To identify a crystal with a density of 3.99 g/cm³ (tolerance 0.10 g/cm³) among 13 crystals of space group P3m1, SevenNet-l3i5+D3(BJ) calculations were run in SevenNet 0.13.0 for one candidate at a time.

For all candidates, the mean atomic mass had been determined previously. The values are listed below.

```
candidate  mean atomic mass (u)
InAlN2                    42.45
ZnPb2I6                  137.91
Al3P2N                    26.15
Hf4SeS7                   84.78
Ca2I3Br                   90.13
CdI2                     122.07
HgPb2I6                  152.93
GaIn3Se3S                 85.39
Zn2PBr                    60.41
CdPb2I6                  143.13
MgCdSeS                   61.94
Mo4SeS7                   57.27
Ge2SeS3                   53.40
```

Candidates were selected using the trend found earlier for crystals of space group P3m1: a higher mean atomic mass mostly came with a higher density.

The first candidate was HgPb2I6, for which the density came out as 6.41 g/cm³. Since the value exceeded the target, the next candidate had a lower mean atomic mass. This was MgCdSeS (61.94 u), which gave 4.05 g/cm³. This value agreed with the target of 3.99 g/cm³ within the tolerance, and the crystal was taken as the one sought.